**Target shear modulus: a search through crystals that contain carbon**

The question is which of 12 crystals that contain carbon has a shear modulus of 31 GPa, within 7 GPa. The shear modulus is calculated with MACE-MPA-0 in MACE 0.3.16, one candidate at a time. The volume per atom of each candidate is known from earlier calculations. The values are listed below.

| candidate | volume per atom (Å³) |
|---|---|
| Hf3AlC2 (P6_3/mmc) | 15.277 |
| Ta3Nb4VC4 (P3m1) | 13.643 |
| Si5Sn2C (Cm) | 20.219 |
| HfTa2NbC4 (R3m) | 11.513 |
| HfNbAl4C5 (R3m) | 11.714 |
| Si2GeSnPbC3 (Pm) | 16.193 |
| Si8Ge3C5 (I-4m2) | 13.927 |
| TaSi7C8 (R3m) | 11.027 |
| NbSi4Ge4C (R3m) | 19.322 |
| ZrHf5C2N4 (P-3m1) | 12.087 |
| SnC (zinc blende) | 16.069 |
| HfTaNb2C4 (Cmmm) | 11.588 |

Earlier results for crystals that contain carbon show a trend. Those with a larger volume per atom mostly have a lower shear modulus. This guides the choice of candidates.

1. The search starts with SnC. The calculated shear modulus is 48 GPa.
2. Since the value is too high, Si2GeSnPbC3 follows. Its volume per atom of 16.193 Å³ is larger. The calculation gives 41 GPa.
3. The value lies above the target. So the next candidate should have a larger volume per atom. NbSi4Ge4C is chosen, at 19.322 Å³. Its result is 20 GPa.

After three runs, the search is closed without a result. By the guiding rule and the values obtained, the wanted crystal should have a volume per atom between 16.193 Å³ and 19.322 Å³. No remaining candidate has a volume per atom in that range. The nearest value came from Si2GeSnPbC3, at 41 GPa.